## Memo: pressure needed to reach a target lattice parameter a for Al2GaAs3 (Imm2)

The task is to locate the pressure at which Al2GaAs3 (Imm2) reaches a lattice parameter a of 3.99 Å, with a tolerance of 0.01 Å. Calculations were done with PBEsol in VASP. Only the following settings can be checked: 0, 1.5, 3, 4.5 and 6 GPa.

The first run, at 0 GPa, gives 4.02 Å.

At this stage the value is too high. Given that pressure usually shortens the lattice parameters, 1.5 GPa is the setting to try. It returns 3.99 Å. That is within tolerance of the target, so the search stops here.